Using MACE with MACE-MPA-0+D3(BJ), we change the biaxial strain in the (001) plane for AlCl3 (C2/m) until its mean nearest-neighbour distance lies within 0.001 Å of 2.340 Å. Calculations are limited to the settings -0.75, 0, +0.75 and +1.5 %.

We start at 0 % and obtain 2.329 Å.
So far the result is too low, and stretching a crystal usually moves its atoms apart. The search therefore moves to +0.75 % and obtains 2.334 Å.
A straight line through the last two results points to roughly +1.65 %. We take +1.5 %, the nearest setting available, and get 2.339 Å.
The result is close enough to 2.340 Å, and the search ends here.

For reference, the following table collects the runs described above in the order in which they were made.

```
strain (%)  mean nearest-neighbour distance (Å)
0                                         2.329
0.75                                      2.334
1.5                                       2.339
```